Our question is simple to state: what pressure brings the volume per atom of InSiPb (P6_3/mmc) to 25.44 Å³, to within 0.04 Å³? Calculations with MACE-MPA-0 in MACE will tell us. Runs are available at 0, 0.5, 1 and 1.5 GPa and at no other settings.

To begin, we try 1.5 GPa. The result is 24.67 Å³. A value that is too low can be corrected with some basic physics: pressure lowers the volume per atom. So we move to 1 GPa. This gives 24.92 Å³. The straight line through our last two points crosses the target near -0.04 GPa. Running at 0 GPa, the closest setting, gives 25.46 Å³. This lies within the tolerance, so we are done.

It helps to collect all the runs in one place, so the table below gives them in the order they were made.

<table>
<tr><th>pressure (GPa)</th><th>volume per atom (Å³)</th></tr>
<tr><td>1.5</td><td>24.67</td></tr>
<tr><td>1</td><td>24.92</td></tr>
<tr><td>0</td><td>25.46</td></tr>
</table>